### Locating a desired substitution energy among titanium-doped crystals that contain phosphorus

This search covered 10 titanium-doped crystals that contain phosphorus and sought a substitution energy of 0.21 eV, within 0.03 eV. Each candidate was calculated individually with MACE-MPA-0 using MACE. Values of the distance to the site's neighbours from earlier calculations were available for all candidates and are given below.

```
candidate	crystal structure	defect	mean distance to neighbours (Å)
GaP	wurtzite	Ti-doped, cell of 36 atoms	2.40
AlGa4InP6	P3m1	Ti-doped, cell of 36 atoms	2.40
CdGeP2	I-42d	Ti-doped, cell of 32 atoms	2.42
LuPO4	I4_1/amd	Ti-doped, cell of 36 atoms	2.20
Ta2NbP3	Amm2	Ti-doped, cell of 30 atoms	2.48
GaIn3P4	Amm2	Ti-doped, cell of 32 atoms	2.42
Ga4In2As5P	Pm	Ti-doped, cell of 24 atoms	2.48
TaNbP2	Imm2	Ti-doped, cell of 36 atoms	2.49
AlTlAsP	R3m	Ti-doped, cell of 32 atoms	2.42
GaIn2As2P	Imm2	Ti-doped, cell of 30 atoms	2.51
```

Earlier results for titanium-doped crystals that contain phosphorus showed that those with a larger distance to the site's neighbours mostly had a lower substitution energy. This trend guided the choice of candidates.

The calculation for Ti-doped GaIn2As2P, the first candidate, yielded 0.17 eV. This result was too low, so a crystal with a smaller distance to the site's neighbours was taken next: Ti-doped TaNbP2, with 2.49 Å, gave -0.54 eV. The calculation for Ti-doped TaNbP2 departed from the rule of thumb and moved the result away from the target, showing that more than the distance to the site's neighbours mattered. We continued the search. As the result was too low, Ti-doped CdGeP2 followed, with a smaller distance to the site's neighbours of 2.42 Å. It gave -0.39 eV. The result fell short of the target, so a candidate with a smaller distance to the site's neighbours was calculated next. For Ti-doped GaP, with 2.40 Å, the result was 0.22 eV. This crystal was accordingly the one sought, and no further candidates were examined after four runs.